# Ru (hcp) and its volume per atom: a scan of pressure

The aim is to find the pressure at which the volume per atom of Ru (hcp) reaches 13.00 Å³, to within 0.03 Å³. This is determined from calculations with PET-OMAD-S in UPET. Calculations are available only at 0, 4, 8, 12 and 16 GPa.

Starting at 12 GPa, the result is 12.86 Å³.

At this stage the result is too low. It is known that pressure lowers the volume per atom, so the search moved to 8 GPa, which gave 13.00 Å³. The result is within the tolerance, and no further runs are needed.